We look for a crystal among 12 crystals of space group I4/mmm that contain molybdenum whose shear modulus is 101.1 GPa, to within 2.0 GPa. Each candidate is calculated in turn, using EAM in LAMMPS. Earlier calculations give the volume per atom for every candidate. The following table lists them.

| candidate | volume per atom (Å³) |
|---|---|
| TiMo8 | 15.78 |
| W4Mo3 | 15.89 |
| TiTaMo10 | 15.88 |
| TaMo2 | 16.30 |
| TaW5Mo2 | 16.08 |
| Ta2Mo3 | 16.47 |
| Ta2Mo5 | 16.19 |
| TiMo2 | 16.08 |
| WMo8 | 15.68 |
| TaW2Mo2 | 16.16 |
| WMo2 | 15.80 |
| TaWMo10 | 15.83 |

Among crystals of space group I4/mmm that contain molybdenum, a larger volume per atom mostly goes with a lower shear modulus. The search uses this rule to choose the next candidate.

1. First, Ta2Mo3 is calculated. The result is 95.0 GPa.
2. The result falls short of the target. So we choose TaMo2, whose volume per atom is smaller at 16.30 Å³. Its result is 100.1 GPa.

This crystal meets the requirement. The search ends after two runs.